This entry seeks the biaxial strain in the (100) plane at which MoP2 (Cmc2_1) has a density of 5.994 g/cm³. A deviation of 0.020 g/cm³ is accepted. The runs use r2SCAN in the unnamed plane-wave code. Runs are available only at the following settings: -2, -1, 0, +1 and +2 %.

The first run, at +1 %, gives 5.841 g/cm³. The value so far is too low. It is known that stretching a crystal usually lowers its density. The next setting is chosen on the side this points to. That setting is −1 %. It gives 6.006 g/cm³. This lies within the tolerance, and the search ends.